### Which pressure gives the target minimum direct gap in WMoS4 (P-6m2)

For WMoS4 (P-6m2), the minimum direct gap is to be brought to 1.619 eV within 0.006 eV by choosing the pressure. Runs use PBE+D3(BJ) in GPAW. The choice is restricted to 0, 2, 4 and 6 GPa.

A first run is made at 0 GPa. It gives 1.531 eV.

4 GPa comes next and gives 1.620 eV. The opening run, made at the end of the range, came out too low, which left only one direction to search.

The result is within the tolerance. The search is complete after two runs.